## Search for a target density among crystals that contain hafnium

Which of 14 crystals that contain hafnium has a density of 10.30 g/cm³, within 0.20 g/cm³? To answer this, the density is computed for each candidate in turn, with PET-OMat-S in UPET 0.3.1.

The following table gives the known mean atomic mass of every candidate.

| candidate | structure | mean atomic mass (u) |
|---|---|---|
| HfMoS5 | I4mm | 62 |
| Zr2HfCN2 | C2/m | 67 |
| HfC | P6_3mc | 95 |
| ZrHfSiGe | Pmmm | 93 |
| ZrHf2C3 | Immm | 81 |
| HfO2 | P4_2/nmc | 70 |
| ScHfCo2 | Heusler | 85 |
| HfV3Co4 | Im-3m | 71 |
| Ba4ZrHfTi2O12 | I4/mmm | 55 |
| Hf4N3 | I4/mmm | 108 |
| HfTi2TaO8 | Pmmm | 49 |
| ZrHf3N2 | Cc | 109 |
| HfAlB4 | Pmmm | 41 |
| Hf3PtSi4 | Pm | 105 |

Previous results for crystals that contain hafnium show mean atomic mass and density rising together in most cases, those with a higher mean atomic mass having a higher density. This was used to direct the search.

Starting with HfMoS5, the calculated value is 2.95 g/cm³. To raise the result, a candidate with a higher mean atomic mass is selected: ZrHf3N2 (109 u), giving 11.57 g/cm³. From the last two results, a linear estimate gives a mean atomic mass of roughly 102 u. The nearest remaining candidate, Hf3PtSi4, has 105 u and gives 10.31 g/cm³. Its value lies within the tolerance, and it is thus the crystal sought.